# Search over biaxial strain in the (001) plane for the target maximum atomic spin moment of Fe2PdIr (P4/mmm)

This memo records a search for the biaxial strain in the (001) plane at which Fe2PdIr (P4/mmm) has a maximum atomic spin moment of 2.80 μB, within 0.01 μB, using RPBE in GPAW 26.7.0. Structural relaxation was done separately, with PBE, prior to these calculations. Only the settings -1.6, -0.8, 0, +0.8 and +1.6 % can be run.

The first run, at +1.6 %, gives 2.91 μB.
Result of the first run, made at an extreme setting: too high. This leaves settings on one side only. +0.8 % is run next and gives 2.89 μB.
Correct direction, insufficient step. Next: 0 %. Result: 2.86 μB.
A straight line through the last two runs reaches the target at about −1.60 %. The nearest available setting is −1.6 %, which gives 2.81 μB.
The result meets the target of 2.80 μB within tolerance. The search ends after four runs.